The task was to find the biaxial strain in the (001) plane that brought the in-plane stress of Zr2HfTi3N6 (Cm) to -18.80 GPa, within 2.00 GPa. Each run was a MACE-MPA-0 calculation done in MACE 0.3.16. We restricted ourselves to -3, -1.5, +1.5 and +3 %, because no calculations could be carried out at any other setting.

The first run, at -1.5 %, gave -8.24 GPa. We were too high at this stage. Since more stretching needs more tensile stress, we moved to -3 %, on the side that should correct this. That run gave -17.86 GPa. This was within the tolerance, so the search stopped here.